This section determines the biaxial strain in the (010) plane at which La5YO9 (Cm) attains a mean nearest-neighbour distance of 2.337 Å, within 0.002 Å, using PBEsol calculations carried out in VASP. Calculations are available at -3.6, -2.4, -1.2 and 0 % and at no other settings.

The first run, at 0 %, gives 2.351 Å. It is known that stretching a crystal usually moves its atoms apart. Given a value that is too high, the search turns to -1.2 %, where the result is 2.343 Å.

According to a straight line through the two most recent results, the target lies at about -2.1 %. Since the nearest setting available is -2.4 %, the next run is made there and gives 2.334 Å. For the target of 2.337 Å, the search ends without a match. The adjacent settings -2.4 % and -1.2 % fall on either side of it, neither within the tolerance. Closest is -2.4 %, at 2.334 Å, and a straight line between the two results meets the target near -2.0 %.